To find out which thickness of a film with (110) faces brought the density of states near the Fermi level of NiPt (P4/mmm) to 1.63 states/eV per atom (within 0.01 states/eV per atom), I did a series of calculations in GPAW 26.7.0 with PBEsol. I was limited to runs at 5.7, 7.6, 9.5 and 11.4 Å, so no intermediate settings were tried.

The starting point was 11.4 Å, and the run there gave 1.52 states/eV per atom. The result from the first run, made at an end setting, was too low. Because no setting existed past that end, the search could only continue in one direction, and 7.6 Å gave 1.63 states/eV per atom. That matched the target of 1.63 states/eV per atom within the tolerance, so I stopped.